### A search of films with (110) faces for a target ionisation energy

We wish to identify which of 12 films with (110) faces comes within 0.1 eV of an ionisation energy of 5.2 eV. Each candidate is calculated separately in SIESTA with PBE+D3. Before these calculations were made, the structures were relaxed with PBEsol.

Before we begin, it is helpful to see the band gap of each candidate. The values in the table come from earlier calculations.

| candidate | crystal structure | film | band gap (eV) |
|---|---|---|---|
| SiO2(110) | rutile | 11.9 Å | 3.756 |
| AlSb(110) | zinc blende | 10.9 Å | 0.494 |
| LuPO4(110) | I4_1/amd | 9.6 Å | 4.716 |
| ZnSnSb2(110) | I-42d | 4.4 Å | 0.582 |
| Cs2InAgF6(110) | Fm-3m | 6.4 Å | 2.708 |
| NaAgO(110) | I4/mmm | 13.2 Å | 1.509 |
| MgO(110) | rock salt | 11.9 Å | 2.187 |
| Rb2Se3(110) | Cmc2_1 | 6.2 Å | 1.431 |
| CsSrCl3(110) | Cmcm | 8.3 Å | 5.100 |
| AlAs(110) | zinc blende | 14.1 Å | 0.835 |
| Ag3IBr2(110) | I4/mmm | 8.7 Å | 1.237 |
| MgZnO2(110) | P4/mmm | 4.2 Å | 1.551 |

It helps to know a trend seen in earlier results for films with (110) faces: a larger band gap usually comes with a higher ionisation energy. We rely on this trend when picking candidates.

For the first run we choose ZnSnSb2(110), and obtain 4.7 eV.

Because this is too low, the next run is for Ag3IBr2(110), a crystal with a larger band gap (1.237 eV). It yields 5.2 eV.

Since the value lies within the tolerance, this is the crystal we set out to find. In total the search required two runs.